Search over biaxial strain in its plane for HfSn3S8 (single layer): the electron affinity should come to 5.926 eV within 0.010 eV. Calculations: PBEsol, Quantum ESPRESSO. Only the settings -1, 0, +1 and +2 % are open for runs.

Run 1 at 0 % yields 5.891 eV. This is too low, but one point gives no direction. Trying +1 %, which gives 5.948 eV. No available setting is within the tolerance. Between the neighbouring settings 0 % and +1 % the result passes 5.926 eV, but neither value is near enough. +1 % is closer and gives 5.948 eV. Drawing a straight line between the two results gives about +0.6 % as the crossing point.